I want to know at which pressure the volume per atom of Ti4Al3CoCu8 (P4/mmm) comes to 12.638 Å³, within 0.060 Å³. To find out, I run SevenNet-l3i5 calculations in SevenNet. The settings at which I am able to carry out runs are 0, 4, 8, 12 and 16 GPa.

I begin at 0 GPa, which gives 13.671 Å³. My result is too high at this point. Since pressure lowers the volume per atom, the next setting should be 8 GPa. It gives 12.953 Å³. From the last two runs, a straight line suggests about 11.5 GPa. I take 12 GPa, the nearest available setting, which gives 12.662 Å³. That is close enough to the target of 12.638 Å³, and I stop after three runs.